We search 14 crystals of three elements for one with an effective electron mass of 0.311 mₑ, allowing 0.020 mₑ either way. Each candidate is calculated on its own, with MS2 in VASP 6.6.1. The crystal structures themselves come from an earlier relaxation with PBE, a separate method. Each candidate's band gap is known from earlier calculations, as shown in this table:

| candidate | band gap (eV) |
|---|---|
| GeCO4 (F-43m) | 3.23 |
| MgSiN2 (Pna2_1) | 4.29 |
| BeAl2O4 (Pnma) | 6.59 |
| In3AsP2 (Imm2) | 0.48 |
| TaSbO4 (Cmmm) | 0.90 |
| Si4SnC5 (Imm2) | 1.07 |
| PbZrO3 (I4/m) | 2.45 |
| Pb2SeS (Pmm2) | 0.56 |
| In3AsP2 (C222_1) | 0.51 |
| ZrGeO4 (Pmn2_1) | 2.07 |
| Cd7SeS6 (R3m) | 1.00 |
| CaCdF4 (P4/mmm) | 4.33 |
| Ba2Sb2O5 (P2_1/c) | 1.91 |
| Pb2SeS (P3m1) | 1.41 |

Earlier results tell us something useful about crystals of three elements: when the band gap is larger, the effective electron mass is mostly larger as well. This guides which candidate we pick. The first candidate is CaCdF4, which gives 0.505 mₑ. Since the result is too high, the next candidate should have a smaller band gap. We take ZrGeO4 (2.07 eV) and get 0.370 mₑ. A linear estimate based on the last two results points to a band gap of about 1.08 eV. We pick Si4SnC5, whose band gap of 1.07 eV is nearest among the remaining crystals, and get 0.294 mₑ. That is the crystal we wanted. The search ends here.